## Finding the biaxial strain in the (001) plane that gives ScInCo6N2 (P4/mmm) a target density

For ScInCo6N2 (P4/mmm), I want the biaxial strain in the (001) plane that puts the density at 8.28 g/cm³, within 0.02 g/cm³. The runs use PBEsol in VASP. I could only run the calculations at -3, -2, -1 and 0 %.

My first run is at -3 % and yields 8.58 g/cm³. So far the result is too high, and stretching a crystal usually lowers its density. I therefore tried -2 % next and got 8.48 g/cm³. A straight line through the last two runs reaches the target at about 0.0 %. The nearest available setting is 0 %, which gives 8.28 g/cm³. That is close enough to the target of 8.28 g/cm³, and the search ends here.